Among 12 crystals that contain hafnium, a crystal is sought whose formation energy is -2.87 eV/atom, to within 0.10 eV/atom. For this purpose the formation energy is calculated candidate by candidate with SCAN using VASP.

For each candidate, the volume per atom has already been calculated. The values are given below.

```
candidate           volume per atom (Å³)
KLaHf2O6 (Amm2)                    13.61
BaSrHfPbO6 (F-43m)                 14.65
Zr2Hf2O (P4/mmm)                   18.14
SrCaHf2O6 (Fm-3m)                  13.53
HfMo3N4 (P2/m)                     10.33
Zr2HfWSi4 (Pm)                     16.25
Sr2ZrHfO6 (Fm-3m)                  13.98
HfMoSi2 (Pmm2)                     15.79
ZrHfSO (P3m1)                      14.52
Ba2HfTiO6 (Fm-3m)                  13.49
ZrHfPb2O6 (Fm-3m)                  14.02
Hf2CdAg (P4mm)                     19.93
```

The choice is guided by a trend seen in earlier results for crystals that contain hafnium: among them, a larger volume per atom mostly goes with a higher formation energy.

The calculation is first performed for Ba2HfTiO6, yielding a formation energy of -3.63 eV/atom.

This result is too low, so a crystal with a larger volume per atom is taken next: BaSrHfPbO6, with a volume per atom of 14.65 Å³. It gives -2.81 eV/atom.

The target of -2.87 eV/atom is met within the tolerance, and the search among the crystals ends here.